### Which of the films that contain bismuth has the wanted electron affinity

Which of 14 films that contain bismuth has an electron affinity of 3.4 eV, within 0.1 eV? The electron affinity is calculated for one candidate at a time. The calculations use PBEsol in GPAW. Before these calculations, the structures were relaxed. The method for that step was PBE.

We start from known values. Earlier calculations give the band gap of all candidates, listed here.

| candidate | crystal structure | film | band gap (eV) |
|---|---|---|---|
| Ge2BiSbTe5(010) | Cm | 6.2 Å | 0.82 |
| AlGaBiSb(11-20) | R3m | 4.5 Å | 0.99 |
| Ga2BiP(11-20) | R3m | 8.4 Å | 0.66 |
| GaInBiAs(11-20) | R3m | 4.5 Å | 1.09 |
| NaBiF4(11-20) | R-3m | 4.1 Å | 4.34 |
| Bi2SbAs(11-20) | – | 9 Å, As at the surface | 0.23 |
| Bi2SeO2(101) | I4/mmm | 11.2 Å | 1.20 |
| Ga4BiSbP2(11-20) | – | 8 Å, Bi at the surface | 1.00 |
| In2BiSb(110) | – | 9 Å, Bi at the surface | 0.50 |
| Ga5Bi2Sb3(110) | – | 11 Å, Bi at the surface | 0.29 |
| BiSb(11-20) | – | 9 Å, Sb at the surface | 0.19 |
| ZnHgBiBr(11-20) | P3m1 | 4.7 Å | 1.35 |
| TlBiSe2(11-20) | R-3m | 8.6 Å | 1.11 |
| Bi2Sb2Te3Se3(010) | Cm | 6.3 Å | 0.27 |

Earlier results cover films that contain bismuth. In them, the electron affinity is mostly smaller where the band gap is larger. This helps decide which candidate to try.

1. The first candidate is Ga5Bi2Sb3(110). Its electron affinity comes out at 3.9 eV.
2. The result is above the target. A crystal with a larger band gap is needed. ZnHgBiBr(11-20) has a band gap of 1.35 eV, and it gives 3.7 eV.
3. The value is too high. The next crystal, NaBiF4(11-20), has a larger band gap: 4.34 eV. It gives 2.5 eV.

Consider where the search now stands. Judging by the results and the search rule, the wanted band gap lies between 1.35 eV and 4.34 eV. Every candidate still untried falls outside this interval. The best result so far is that of ZnHgBiBr(11-20). It reached 3.7 eV. The search therefore closes without a match.